The question considered here is which of 9 crystals of space group Imm2 reaches a mean nearest-neighbour distance of 2.7292 Å to within 0.0090 Å. Calculations in GPAW 26.7.0 with MS2 address it, candidate by candidate. For all candidates, the mean atomic mass is known in advance and is given below.

```
candidate    mean atomic mass (u)
Hf2CoNi2Si4                  71.7
Al2GaAs2P                    50.8
Al2GaAsP2                    43.4
Si3Ge2C                      40.3
Li2GeTe3                     78.2
GaIn2As2P                    80.0
Li2SnTe3                     85.9
GaIn2AsP2                    72.7
Hf2CoPt2Si4                 102.0
```

The choice of candidates draws on earlier results for crystals of space group Imm2, which indicate that a higher mean atomic mass mostly goes together with a larger mean nearest-neighbour distance. The search begins with Al2GaAsP2, for which the calculation gives 2.3848 Å. To raise the result, a candidate with a higher mean atomic mass is selected, namely Li2SnTe3 (85.9 u). It yields 2.7262 Å. The deviation from the target lies within the tolerance. This crystal is accordingly the one sought, found after two runs.